Calculations with r2SCAN in the unnamed code are used to find, among 13 crystals that contain indium, one with a shear modulus of 26 GPa within 2 GPa. Each calculation treats a single candidate.

For each candidate, the table below gives the formation energy obtained in previous calculations.

| candidate | structure | formation energy (eV/atom) |
|---|---|---|
| AlIn3Sb3N | P3m1 | 0.06 |
| InAuPd2 | P-3m1 | -0.25 |
| GaIn5As6 | P31m | -0.39 |
| InAu7O4 | C2/m | -0.07 |
| In3AsP2 | Imm2 | -0.38 |
| InP | wurtzite | -0.37 |
| GaIn3Sb4 | P-43m | -0.23 |
| Ga5InAs6 | P3m1 | -0.42 |
| In2Se3 | Immm | -0.58 |
| Sc4AlInN6 | C2/m | -1.62 |
| In2CuAu | P-3m1 | -0.16 |
| AlGaIn4N6 | P3m1 | -0.36 |
| In3SbP2 | I-4m2 | -0.27 |

Among crystals that contain indium, a higher formation energy has mostly gone with a lower shear modulus in earlier results, and the choice is made accordingly. The search begins with GaIn5As6. Its shear modulus is 31 GPa. Being above the target, the result points to a crystal with a higher formation energy. For AlGaIn4N6, with -0.36 eV/atom, the calculation gives 66 GPa. The result for AlGaIn4N6 moved away from the target, contrary to the rule of thumb, so the formation energy alone does not determine the outcome. The search continues. Being above the target, the result points to a crystal with a higher formation energy. For AlIn3Sb3N, with 0.06 eV/atom, the calculation gives 14 GPa. The last two results, connected by a straight line, point to a formation energy of about -0.04 eV/atom. The next candidate is therefore InAu7O4, whose formation energy of -0.07 eV/atom is closest. Its result is 5 GPa. Against the expected tendency, InAu7O4 lies further from the target than the previous candidate. The formation energy is thus not the only factor, and the search goes on. Being below the target, the result points to a crystal with a lower formation energy. For InAuPd2, with -0.25 eV/atom, the calculation gives 25 GPa. The search ends with InAuPd2, which gives 25 GPa and thus meets the target of 26 GPa.